**Screening crystals that contain arsenic for a given minimum direct gap**

Which of 10 crystals that contain arsenic has a minimum direct gap of 1.794 eV, within 0.070 eV? The minimum direct gap is calculated with r2SCAN+D3(BJ)-ATM in the unnamed code, one candidate at a time. The crystal structures were relaxed beforehand with PBE. Candidates, with their mean atomic mass as already known:

```
candidate	structure	mean atomic mass (u)
Al2SbAs	P-4m2	62.7
Al5GaAs6	P31m	54.5
Sr3BAsO3	P6_3/mmc	49.6
AlInAs2	R3m	72.9
Ca3BAsO3	P6_3/mmc	31.7
Ga5As4P	R3m	67.9
Ba3BAsO3	P6_3/mmc	68.2
Ga3As2P	Imm2	65.0
Al2Ga3AsP4	R3m	46.2
B2SbAs	P-4m2	54.6
```

Previous results on crystals that contain arsenic indicate that the minimum direct gap is mostly smaller when the mean atomic mass is higher. This trend directs the search. For Ga3As2P, the first candidate, the minimum direct gap is 1.075 eV. Below target, so the next candidate is Al5GaAs6, with a lower mean atomic mass of 54.5 u. It gives 1.848 eV. The search ends with this crystal.